## The biaxial strain in the (0001) plane at which Al2SbAs (R3m) reaches a given in-plane stress

For Al2SbAs (R3m), the in-plane stress should be 0.86 GPa, within 0.20 GPa. Which biaxial strain in the (0001) plane gives this? PET-OMat-S calculations in UPET 0.3.1 are used to find out. The available settings are -1.5, -0.75, +0.75 and +1.5 %, and no others.

The first run is at +1.5 %. It gives 1.73 GPa. So far the value is too high. Since more stretching needs more tensile stress, we move to +0.75 %. The result is 0.88 GPa. This is within the tolerance. The search ends.